Finding a crystal with a given minimum optical phonon frequency among crystals with the Heusler structure

Among 11 crystals with the Heusler structure, I searched for one whose minimum optical phonon frequency is 83 cm⁻¹ to within 6 cm⁻¹. Each candidate was calculated separately with PBE in the unnamed plane-wave code.

For each candidate, the mean nearest-neighbour distance from earlier calculations is as follows.

| candidate | mean nearest-neighbour distance (Å) |
|---|---|
| MnRh2Ge | 2.63 |
| MnPd2Ge | 2.69 |
| MnFe2Ge | 2.46 |
| MnNi2Sn | 2.62 |
| Al2CoCu | 2.53 |
| TiCo2Bi | 2.70 |
| VNi2Sb | 2.63 |
| ZnIn2Ag | 3.06 |
| Co2RuSi | 2.50 |
| TiCo2Hg | 2.62 |
| TiMn2Mo | 2.58 |

Earlier results for crystals with the Heusler structure link the two properties: a larger mean nearest-neighbour distance mostly means a lower minimum optical phonon frequency. I pick the candidate accordingly.

I started with Co2RuSi and obtained 201 cm⁻¹. To bring the value down, I picked TiCo2Bi, with a larger mean nearest-neighbour distance (2.70 Å), and got 80 cm⁻¹. This crystal is the one I was looking for.